## Which biaxial strain in the (001) plane gives CdTe (zinc blende) the mean nearest-neighbour distance I want

At which biaxial strain in the (001) plane does the mean nearest-neighbour distance of CdTe (zinc blende) reach 2.831 Å, within 0.001 Å? I answered this with r2SCAN calculations in GPAW 26.7.0. I have -3, -2, -1 and 0 % to choose from when setting up runs, and nothing in between.

First run: -2 %, result 2.819 Å. The result so far is too low. Since stretching a crystal usually moves its atoms apart, I moved to 0 %, which gives 2.831 Å. This meets the target of 2.831 Å within the tolerance, and I stopped after two runs.